Finding the strain along [001] under uniaxial stress that gives Zn5Te3Se2 (I-4m2) a chosen uniaxial stress

Using UPET 0.3.1 with PET-OMat-S+D3(BJ), runs at several values of the strain along [001] under uniaxial stress are made until the uniaxial stress of Zn5Te3Se2 (I-4m2) is within 0.1 GPa of -0.6 GPa. Runs are available only at the following settings: -3, -1.5, +1.5 and +3 %.

The search starts at -3 %, which gives -1.1 GPa. The value so far is too low. Since more stretching needs more tensile stress, the next setting to try is +1.5 %, and it gives 0.6 GPa. The last two runs, joined by a straight line, give an estimate of about -1.7 %. The next run therefore goes to -1.5 %, the nearest available setting, giving -0.6 GPa. The result lies within the tolerance, and the search is finished.